Looking for a refractive index of 1.992 within 0.040 among 9 crystals of three elements, calculating one candidate at a time with AK13 in VASP. Before these calculations, all structures had been relaxed with r2SCAN.

Below is the minimum direct gap per candidate, as found in earlier calculations.

```
candidate	minimum direct gap (eV)
ScAsO4 (Cmmm)	1.86
Al2TeSe4 (I4/m)	2.36
ScSbO4 (Cmmm)	2.59
Mg3BN3 (P4/mmm)	1.95
Ca2CdO3 (P-3m1)	3.86
HfCdO3 (R-3)	4.50
NbRuAs (half-Heusler)	1.76
CdSiO3 (R-3)	3.67
SrAl2C2 (P-3m1)	2.09
```

In earlier results for crystals of three elements, those with a larger minimum direct gap mostly showed a lower refractive index. So we lean on the minimum direct gap when choosing.

1. Starting with SrAl2C2: 2.823.
2. The last result is above the target, so the search moves to a larger minimum direct gap. ScSbO4, with 2.59 eV, gives 2.006.

Good enough. ScSbO4 comes out at 2.006, so we stop here after two runs.